We search 10 crystals of space group P-4m2 that contain sulfur for a formation energy of -1.105 eV/atom, within 0.040 eV/atom, calculating one candidate at a time with SevenNet-0 in SevenNet 0.13.0. We already know the volume per atom of each candidate from previous calculations. The values are as follows.

```
candidate	volume per atom (Å³)
Zr2HfTiS8	20.0
HfPtS4	19.2
ZrHf3S8	20.5
Hg2SeS	28.9
HfTi3S8	18.4
Pb2SeS	38.0
ZrHfS4	20.6
LuTaS4	20.0
HfSn3S8	23.3
HfSnS4	21.3
```

The choice follows a trend seen in earlier results for crystals of space group P-4m2 that contain sulfur. Those with a larger volume per atom mostly have a higher formation energy. The first candidate is Hg2SeS. It gives -0.165 eV/atom. Too high. A smaller volume per atom should help, so we try HfTi3S8 (18.4 Å³) and get -1.120 eV/atom. This crystal meets the requirement, and we end the search.